The aim was to find the biaxial strain in the (010) plane at which the band gap of Li5AgCl6 (C2/m) came to 3.58 eV, within 0.01 eV. The runs used LDA in VASP. Only a fixed set of settings was available for the simulations: -2, -1, 0, +1 and +2 %.

The first run, at 0 %, gave 3.55 eV. The value was below the target, but one run gave no direction, so the next was made at -2 %, giving 3.60 eV. Fitting a straight line to the last two runs gave an estimate of about -1.2 %. The closest available setting was -1 %, and it yielded 3.58 eV. That was close enough to 3.58 eV, and the search ended after three runs.